### Density of InS (Pnnm) as a function of share of In replaced by Ga

The goal is the share of In replaced by Ga at which InS (Pnnm) has a density of 5.1 g/cm³, to within 0.1 g/cm³. Runs use PBEsol in VASP. Runs are only possible at the settings 0, 25, 50, 75 and 100 %.

A first run at 0 % yields 5.3 g/cm³. 50 % is tried next and gives 4.8 g/cm³. It was the only direction left, because the first run used an extreme setting and its value was too high. From a linear estimate the target lies at about 20 %. Running at the nearest setting, 25 %, yields 5.1 g/cm³. That is close enough to the target of 5.1 g/cm³, and no further runs are needed.